Target: an electronic permittivity of 4.8, tolerance 0.1, among 10 crystals of space group R-3m. The calculations use PBE in VASP and treat one candidate at a time. From earlier calculations, the candidates have the following minimum direct gaps:

```
candidate  minimum direct gap (eV)
RbLaCl4                      4.038
LaAgO2                       3.164
Sr2IN                        1.944
SrCN2                        4.165
SrMgS2                       3.011
LiTaN2                       1.876
SrMgBr4                      3.130
SrMgCl4                      4.311
LiCuCl2                      1.971
SrMgI4                       2.161
```

Earlier results for crystals of space group R-3m show a trend: as the minimum direct gap grows, the electronic permittivity mostly falls. This trend steers the choice of the next candidate.

The search begins with RbLaCl4, whose electronic permittivity is 3.0. Since the value is too low, we choose SrMgS2, whose minimum direct gap is smaller at 3.011 eV. Its result is 5.2. A linear estimate points to a minimum direct gap of roughly 3.198 eV. The closest remaining candidate is LaAgO2, with 3.164 eV. It yields 4.7. The value falls within the tolerance, which makes this the crystal the search looks for.